## Finding the right share of Ga replaced by La for the density of GaAgO2 (R-3m)

For GaAgO2 (R-3m), we want a density of 7.11 g/cm³ (within 0.07 g/cm³) and ask which share of Ga replaced by La gives it. Calculations with r2SCAN in the unnamed code were used to find out. Only the settings 0, 33.3, 66.7 and 100 % were possible for the runs.

The run at 100 % comes out at 5.95 g/cm³. The value from the first run, at the extreme setting, was too low. With only one direction left to go, we moved on to 66.7 %. This run gave 6.39 g/cm³. Following a straight line through the two latest points, the target should be at roughly 12 %. At 0 %, the closest setting available, we get 7.27 g/cm³. The runs at 0 % and 66.7 % enclose the target. At 33.3 %, between them, the result is 6.92 g/cm³. The target of 7.11 g/cm³ lies between the results for 0 % and 33.3 %, which are neighbouring settings, but neither result is within the tolerance. The closest one is 0 % with 7.27 g/cm³. A straight line between the two results would reach the target at about 15 %.

For reference, the following table collects every run described above in the order they were done.

```
share replaced (%)	density (g/cm³)
100	5.95
66.7	6.39
0	7.27
33.3	6.92
```